PaRbF6 (Cmme): finding the pressure that gives the wanted minimum direct gap

We want the minimum direct gap of PaRbF6 (Cmme) to be 3.89 eV, give or take 0.01 eV. The setting we change is the pressure. Each run is an rVV10 calculation in VASP. Pick from 0, 2.5, 5 and 7.5 GPa. Those are the only settings we can run.

The first try is at 7.5 GPa, and it gives 3.76 eV. The first run sat at one end of the settings, and the value was too low. There is nowhere to go but the other way. So the next run uses 2.5 GPa, which gives 3.89 eV. Good, that is within the tolerance. No more runs are needed.